### Which of the crystals that contain nitrogen reaches a target effective hole mass

We search 9 crystals that contain nitrogen for one with an effective hole mass of 0.293 mₑ within 0.030 mₑ, calculating the effective hole mass with TM in VASP for one candidate at a time. For each candidate, the band gap is known from earlier calculations and appears in the table below.

| candidate | structure | band gap (eV) |
|---|---|---|
| InSiCN | P3m1 | 1.584 |
| B2PN | P-4m2 | 0.380 |
| YSc2InN4 | Cmmm | 0.826 |
| Sc2AlInN4 | Cmmm | 0.997 |
| ScAl5N6 | P3m1 | 2.918 |
| ScIn2N3 | Immm | 0.861 |
| MgCN2 | R-3m | 3.791 |
| ScGa5N6 | P3m1 | 1.958 |
| AlN | wurtzite | 4.288 |

For crystals that contain nitrogen, earlier results link a larger band gap to a larger effective hole mass in most cases, which directs the search.

The first candidate, YSc2InN4, gives 0.449 mₑ. Being above the target, this points to a crystal with a smaller band gap, and B2PN, at 0.380 eV, yields 0.264 mₑ. This crystal meets the requirement, and no further candidates need checking.